Here we want to know what biaxial strain in the (001) plane brings the volume per atom of NiSi2 (I4/mcm) to 12.316 Å³, within a tolerance of 0.020 Å³. Each step is a calculation with PBEsol using the unnamed code. Keep in mind that runs can only be done at the following settings: 0, +0.8, +1.6 and +2.4 %.

To begin, a run at +2.4 % yields 12.607 Å³. So far the value is too high. Since stretching a crystal usually gives it more volume, the next setting should lie on the side this points to, so we try +1.6 %. It gives 12.461 Å³. Next, we draw a straight line through the last two points. It meets the target near +0.81 %, so we run at +0.8 %, the closest setting, and get 12.317 Å³. Since this lies within the tolerance, no further runs are needed.